# Searching crystals that contain tantalum for a given density of states near the Fermi level

The question here is which of 10 crystals that contain tantalum has a density of states near the Fermi level of 0.271 states/eV per atom, within 0.030 states/eV per atom. We calculate the density of states near the Fermi level one candidate at a time with PBEsol in VASP.

The table below lists the mean nearest-neighbour distance for each candidate, taken from earlier calculations.

| candidate | mean nearest-neighbour distance (Å) |
|---|---|
| Ta2AlRu (I4/mmm) | 2.73 |
| Zr2TaVSi4 (Pmm2) | 2.63 |
| Ti2TaAl6 (C222) | 2.70 |
| TaRu6W (P4/mmm) | 2.69 |
| TaNbSi4 (Amm2) | 2.51 |
| TiTaCo2Rh2Ru2 (Pmmm) | 2.63 |
| Ta2C (Pnnm) | 2.16 |
| TiTaO4 (R-3m) | 2.08 |
| TiTaS4 (Cmmm) | 2.38 |
| Ta2Mo (P-3m1) | 2.75 |

For crystals that contain tantalum, earlier results suggest that a larger mean nearest-neighbour distance mostly goes with a higher density of states near the Fermi level. That tells us which candidate to try. The first candidate is Ta2AlRu, which gives 0.954 states/eV per atom. Too high. Ta2C, whose mean nearest-neighbour distance is 2.16 Å, is smaller in mean nearest-neighbour distance and gives 0.288 states/eV per atom. So this crystal is the one we wanted, and we are done.